Searching crystals that contain zirconium for a target density

This section identifies which of 11 crystals that contain zirconium has a density of 5.719 g/cm³, within 0.200 g/cm³. We calculated candidates one by one with PBE in the unnamed plane-wave code.

The table lists the mean atomic mass of each candidate, which was already known.

```json
[
  {"candidate": "Zr2TeSe (P-3m1)", "mean atomic mass (u)": 97.3},
  {"candidate": "Zr2PbO (P-3m1)", "mean atomic mass (u)": 101.4},
  {"candidate": "BaZrO3 (P-6m2)", "mean atomic mass (u)": 55.3},
  {"candidate": "Mg3Zr2CuSi3 (P-62m)", "mean atomic mass (u)": 44.8},
  {"candidate": "ZrNb2N3 (R-3m)", "mean atomic mass (u)": 53.2},
  {"candidate": "Zr3C2 (Cmmm)", "mean atomic mass (u)": 59.5},
  {"candidate": "Zr2WGe2 (P6/mmm)", "mean atomic mass (u)": 102.3},
  {"candidate": "ZrTi2B3 (P6/mmm)", "mean atomic mass (u)": 36.6},
  {"candidate": "Mg3ZrN2 (I4/mmm)", "mean atomic mass (u)": 32.0},
  {"candidate": "Zr2B (CdI2 type)", "mean atomic mass (u)": 64.4},
  {"candidate": "ZrC (P4/nmm)", "mean atomic mass (u)": 51.6}
]
```

The choice of candidates followed a trend from earlier results for crystals that contain zirconium. In these, the mean atomic mass and the density mostly rise together. The first calculation, for Zr2WGe2, gives 7.262 g/cm³. To lower the result, we chose Zr2B, whose mean atomic mass is lower (64.4 u). This gives 5.660 g/cm³. This is the crystal that was sought.